Which of 17 crystals that contain vanadium has a formation energy of −1.05 eV/atom, to within 0.10 eV/atom? The formation energy is calculated for one candidate after another with PBEsol in Quantum ESPRESSO 7.5. From earlier calculations, mean nearest-neighbour distance is already known for each candidate:

```
candidate                  mean nearest-neighbour distance (Å)
ZrHfV2O8 (C222)                                         1.9437
Rb3VO8 (I-42m)                                          1.8239
VTl3Se4 (I-43m)                                         2.5927
NbVRu2O8 (Pm)                                           1.9163
YVAl6 (Cmcm)                                            2.7690
Ta3VO10 (Amm2)                                          1.8211
NbV3W2C3 (R3)                                           2.0450
VGa2 (P6_222)                                           2.5613
VNiAs (half-Heusler)                                    2.4014
VS (NiAs type)                                          2.3526
Ta2NbVC2N2 (P3m1)                                       2.1808
Hf2VC3 (I4/mmm)                                         2.1489
ZrV2N3 (P-3m1)                                          2.0930
BiVO4 (I4_1/amd)                                        1.8245
NbVMo (I4mm)                                            2.6648
VPbSe3 (cubic perovskite)                               2.6256
Ti3VO8 (C2/m)                                           1.9190
```

Guiding the choice is a rule from earlier results for crystals that contain vanadium: a larger mean nearest-neighbour distance mostly comes with a higher formation energy.

Starting with NbVMo, the calculation gives −0.07 eV/atom.

Since the result is too high, VS is chosen next for its smaller mean nearest-neighbour distance of 2.3526 Å, and it gives −1.06 eV/atom.

That matches −1.05 eV/atom closely enough, so the search stops after two runs.